Using r2SCAN+rVV10 in VASP 6.6.1, we calculate the band gap of 15 crystals that contain arsenic one at a time until one comes to 1.641 eV, within 0.070 eV. The geometries used here come from an earlier relaxation with r2SCAN. We already have the mean atomic mass for all candidates. These values are listed here.

```
candidate	structure	mean atomic mass (u)
Al7As6P	R3m	48
AlGaIn8As10	Cm	88
CsAsTe2	P4/mbm	116
WAs	I4_1md	129
CuAsTe	Pnma	89
Al2SbAs	R3m	63
Al10GaInAs12	Amm2	56
AlIn2Sb2As	I-4m2	96
GaPt6As	P4/mmm	164
Ga3AsN2	Cmc2_1	52
Al2In4Sb5As	P3m1	100
AlGa3In2As6	Cm	76
Cd2Sn2AsP3	C2	79
GaIn6SbAs6	R3m	95
GaInAs2	R-3m	84
```

For crystals that contain arsenic, previous results suggest that the band gap is mostly smaller where the mean atomic mass is higher. The choice is guided by this.

We calculate AlGa3In2As6 first and obtain 0.671 eV.

To bring the value up, we pick Al7As6P, whose mean atomic mass of 48 u is lower. This yields 1.697 eV.

Since the result lies within the tolerance, this is the crystal sought and no further candidates need checking.